This page records a search among 12 crystals of space group P-3m1 for an effective hole mass of 1.32 mₑ, within 0.20 mₑ. Each candidate is calculated in turn with mBJ in VASP 6.6.1. Prior to these calculations, the structures were relaxed with PBEsol.

Values of band gap, known for each candidate from previous calculations, are summarised in the following table.

| candidate | band gap (eV) |
|---|---|
| Ba2SnS3 | 2.2 |
| Al2GaInO6 | 4.7 |
| LuAlO3 | 4.9 |
| Sr2HfSnS6 | 1.6 |
| LaYO3 | 5.0 |
| Li2SnO2 | 1.3 |
| Sr2TiSnS6 | 0.9 |
| YGaCu2O4 | 1.0 |
| Sr3SeO2 | 2.9 |
| Mg2HgO3 | 1.8 |
| Cd2SnS3 | 0.8 |
| LaScO3 | 4.0 |

For crystals of space group P-3m1, earlier results indicate that the effective hole mass is mostly larger when the band gap is larger. This trend was applied when selecting candidates. Sr2TiSnS6 is calculated first, and its effective hole mass comes out as 0.63 mₑ. The value lies below the target, and a candidate with a larger band gap is taken: Sr2HfSnS6 (1.6 eV), which gives 0.71 mₑ. Since the value is too low, a larger band gap is looked for. Ba2SnS3 (2.2 eV) is chosen and gives 1.72 mₑ. Following a straight line through the last two results, a band gap of about 2.0 eV should fit. Mg2HgO3, with 1.8 eV, is the nearest remaining and gives 1.24 mₑ. Since the result lies within the tolerance of the target, the search among the crystals is ended here, after four runs.